To find a crystal among 13 germanium vacancies in crystals that contain nitrogen with a defect formation energy of 4.586 eV (within 0.200 eV), I calculated candidates one at a time using PET-OMat-S in UPET. For each candidate, the outward shift of the neighbours is available from earlier calculations:

```
candidate,crystal structure,defect,mean outward shift of neighbours (Å)
Ge2SiN4,Pm,"Ge vacancy (site 3 of 4), cell of 27 atoms",-0.021
Hf3Ge3N8,Imm2,"Ge vacancy (5-fold site), cell of 27 atoms",0.564
Ge3N4,Fd-3m,"Ge vacancy (4-fold site), cell of 27 atoms",0.290
CdGeAsN,P3m1,"Ge vacancy, cell of 35 atoms",0.466
Ge4SN4O,Cm,"Ge vacancy (4-fold site), cell of 29 atoms",0.090
Zr3Ge3N8,R3,"Ge vacancy, cell of 27 atoms",0.497
Ge3Sn3N8,R3,"Ge vacancy, cell of 27 atoms",0.280
Si2GeN4,Pm,"Ge vacancy (site 1 of 2), cell of 27 atoms",0.010
Ge5SnN8,Pm,"Ge vacancy (site 1 of 5), cell of 27 atoms",-0.023
Si2Ge3SnN8,R3m,"Ge vacancy, cell of 27 atoms",0.150
ZnGeN2,R3m,"Ge vacancy, cell of 27 atoms",0.321
SiGe5N8,Pm,"Ge vacancy (site 2 of 5), cell of 27 atoms",0.021
Mg2SiGeN4,P2_1,"Ge vacancy, cell of 31 atoms",0.204
```

The choice is guided by a trend seen in earlier results for germanium vacancies in crystals that contain nitrogen: a larger outward shift of the neighbours mostly goes with a lower defect formation energy. I began with the Ge vacancy in CdGeAsN and got a defect formation energy of 3.764 eV. To bring the value up, the Ge vacancy in ZnGeN2 is next, as its outward shift of the neighbours is smaller (0.321 Å). The result is 4.576 eV. With that, the search is over, since this crystal meets the target within tolerance.